**Which of the crystals that contain potassium meets a target mean nearest-neighbour distance**

The aim is to find, among 9 crystals that contain potassium, one with a mean nearest-neighbour distance of 2.548 Å, within 0.020 Å. Candidates are calculated one by one with MACE-MPA-0 in MACE.

Each candidate's mean atomic mass is known in advance and listed below.

| candidate | structure | mean atomic mass (u) |
|---|---|---|
| KZn9Co2 | P6/mmm | 62.12 |
| KLaSn2O6 | P4/mmm | 51.14 |
| K2HfSb2S6 | P-3 | 62.96 |
| KCaNbSnO6 | F-43m | 38.68 |
| KOs2S6 | Fd-3m | 67.99 |
| KRu2S6 | Fd-3m | 48.18 |
| KNaNb2O6 | R3m | 34.39 |
| K2SrC2O6 | R-3m | 25.98 |
| K2BaSnO4 | C2/m | 49.78 |

Within crystals that contain potassium, earlier results indicate that the mean nearest-neighbour distance is mostly larger where the mean atomic mass is higher. This guides which candidate comes next. For KNaNb2O6, the first candidate, the mean nearest-neighbour distance comes out as 2.056 Å. A higher mean atomic mass should raise the result, so KZn9Co2 (62.12 u) follows and gives 2.535 Å. This crystal is the one sought, and the search ends.